Among 13 crystals of three elements, we look for a formation energy of -2.3518 eV/atom, within 0.0800 eV/atom. The formation energy of each candidate is calculated in turn, with PBEsol in SIESTA 5.4.2.

Earlier calculations provide the volume per atom for all candidates, listed here.

| candidate | structure | volume per atom (Å³) |
|---|---|---|
| NiBiO3 | cubic perovskite | 10.85 |
| CuPb2O3 | Immm | 14.80 |
| LiCuPd2 | Heusler | 12.85 |
| SrZnSi | P6_3/mmc | 23.04 |
| In8CdNi | C222 | 23.96 |
| GeSnSe2 | Cm | 24.61 |
| K2NaP | P6_3mc | 31.15 |
| HfMoP2 | Imm2 | 15.76 |
| MgTaPt2 | P4/mmm | 15.60 |
| Li2WO4 | spinel | 10.77 |
| Li2AgSn | F-43m | 17.10 |
| TaNbN2 | P3m1 | 12.85 |
| NbPO5 | P4/nmm | 12.02 |

For crystals of three elements, earlier results give a useful rule: the volume per atom and the formation energy mostly rise together, so a larger volume per atom points to a higher formation energy. We let this guide the search.

1. For SrZnSi, our first candidate, the calculation gives -0.5008 eV/atom.
2. The result is above the target, so the next candidate should have a smaller volume per atom. We take NiBiO3, whose volume per atom is 10.85 Å³, and get -0.9773 eV/atom.
3. To bring the result down, we pick a crystal with a smaller volume per atom, namely Li2WO4 at 10.77 Å³. The calculation gives -2.3495 eV/atom.

This result agrees with -2.3518 eV/atom within the tolerance, and the search ends with this crystal after three runs.